For AuSn (NiAs type), we want the strain along [1-100] under uniaxial stress that gives a Fermi velocity of 11.68 ×10⁵ m/s within 0.02 ×10⁵ m/s. Calculations with r2SCAN in the unnamed code settle this. The set of possible settings is limited to 0, +1, +2 and +3 %.

Our first run is at 0 %. It yields 12.05 ×10⁵ m/s.

Since the first run already used a setting at the edge of the range and gave too high a value, only one direction is left. The run with +2 % gives 11.83 ×10⁵ m/s.

A straight line through the two latest results hits the target at about +3.4 %. The closest setting is +3 %, with a result of 11.68 ×10⁵ m/s.

This is within the tolerance, so the search ends here.